Screening films with (001) faces that contain oxygen for a target electron affinity

Using PBE in GPAW, we calculate the electron affinity of 12 films with (001) faces that contain oxygen one by one until we find an electron affinity of 4.6 eV within 0.2 eV.

The table below lists the mean nearest-neighbour distance for each candidate, taken from earlier calculations.

| candidate | crystal structure | film | mean nearest-neighbour distance (Å) |
|---|---|---|---|
| Sr2ZrHfO6(001) | P2_1/c | 8.8 Å | 2.1216 |
| ZrGeO4(001) | I4_1/a | 5.3 Å | 1.8565 |
| Ba2Sr3O5(001) | – | 13 Å, Ba at the surface | 2.5695 |
| KNa2AuO2(001) | Pnnm | 5.9 Å | 2.2335 |
| GeO2(001) | rutile | 8.7 Å | 1.8455 |
| Si2Sn3O10(001) | – | 8 Å, Si at the surface | 1.8316 |
| ZnO(001) | rock salt | 6.5 Å | 2.1447 |
| TiO2(001) | I4_1/amd | 9.7 Å | 1.9483 |
| HfO2(001) | I4_1/amd | 5.3 Å | 2.0716 |
| Mg2ZnO3(001) | Immm | 4.5 Å | 2.0954 |
| ZrTiO4(001) | P2_12_12 | 11.4 Å | 1.9472 |
| ZrGeSO3(001) | – | 11 Å, S at the surface | 1.9346 |

For films with (001) faces that contain oxygen, earlier results suggest a simple rule: a larger mean nearest-neighbour distance usually means a smaller electron affinity. We let this rule steer the search.

1. For Ba2Sr3O5(001), the first crystal we calculate, the electron affinity is 1.0 eV.
2. As the value falls short of the target, the next candidate is chosen with a smaller mean nearest-neighbour distance. This is ZnO(001) (2.1447 Å), which yields 4.5 eV.

We have found the crystal we were looking for, after two runs.